Calculations with PBEsol in the unnamed plane-wave code were made to find at which thickness of a film with (100) faces the density of states near the Fermi level of ZrHfN (Cmmm) would come to 0.776 states/eV per atom, with a tolerance of 0.007 states/eV per atom. No settings other than 3.7, 7.5, 11.2 and 15 Å could be used for the runs.

Starting at 7.5 Å, the calculation gave 0.733 states/eV per atom. The value was too low. Since one run alone did not indicate the direction, a second one followed at 15 Å, giving 0.634 states/eV per atom. The previous step had been in the wrong direction. A run on the opposite side, at 3.7 Å, gave 0.779 states/eV per atom. With this value inside the tolerance, the search was complete after three runs.

The following table gathers all the runs in the order in which they were made.

\begin{tabular}{lr}
\hline
thickness (Å) & DOS within 0.2 eV of the Fermi level (states/eV per atom) \\
\hline
7.5 & 0.733 \\
15 & 0.634 \\
3.7 & 0.779 \\
\hline
\end{tabular}